The aim is to find, among 13 crystals that contain arsenic, a crystal whose minimum direct gap is 0.71 eV to within 0.08 eV. Candidates are calculated one after another using PBEsol in CP2K. Prior to these calculations, all structures were relaxed using PBE.

The table below gives the known mean atomic mass for every candidate.

| candidate | structure | mean atomic mass (u) |
|---|---|---|
| Ga3In3As2P4 | Cm | 69 |
| Al5Sb4As | Imm2 | 70 |
| AlInAsP | Pmm2 | 62 |
| AlGa5As6 | C222 | 69 |
| AlAsO4 | P3_121 | 28 |
| PbAs2O6 | P-31m | 50 |
| Al2AsP | C2 | 40 |
| Al4SbAs3 | Cm | 57 |
| InAsTeS2 | Imm2 | 76 |
| AlGa5As6 | Cm | 69 |
| AlGa4As5 | I-4 | 68 |
| CuAsSe2 | R3m | 74 |
| Al4Sb3As | P3m1 | 69 |

Previous calculations on crystals that contain arsenic show that a smaller minimum direct gap is mostly found together with a higher mean atomic mass. The next candidate is chosen with this in mind. The first result, for Ga3In3As2P4, is 0.17 eV. The result is too low, so a crystal with a lower mean atomic mass is taken next: AlInAsP, with a mean atomic mass of 62 u. It gives 0.78 eV. With this result inside the tolerance, the crystal is identified and the search stops.